We look for a crystal with a shear modulus of 46.01 GPa, allowing 2.00 GPa. There are 9 candidates, all crystals of space group I4/mmm that contain palladium. The calculations use MEAM in LAMMPS, one candidate at a time.

The table below gives the mean nearest-neighbour distance for each candidate. The values come from earlier calculations.

```
candidate,mean nearest-neighbour distance (Å)
Ni5Pd3,2.61
FePd3,2.71
Pd8Mo,2.75
Co3Pd2,2.57
Ni3Pd2,2.55
AlPd8,2.67
Ni2Pd,2.54
V4Pd5,2.70
Co4Pd,2.52
```

We choose by mean nearest-neighbour distance. For crystals of space group I4/mmm that contain palladium, a larger mean nearest-neighbour distance has mostly gone with a lower shear modulus.

Start with Ni3Pd2. The result is 70.32 GPa. This is too high, so we need a larger mean nearest-neighbour distance. Ni5Pd3 has 2.61 Å. Its result is 71.45 GPa. This is further from the target, not closer. So the mean nearest-neighbour distance is not the only factor. We go on with the search after Ni5Pd3. To bring the result down toward the target, we choose a larger mean nearest-neighbour distance: AlPd8 with 2.67 Å, giving 45.57 GPa. So this is the crystal we wanted. It meets 46.01 GPa.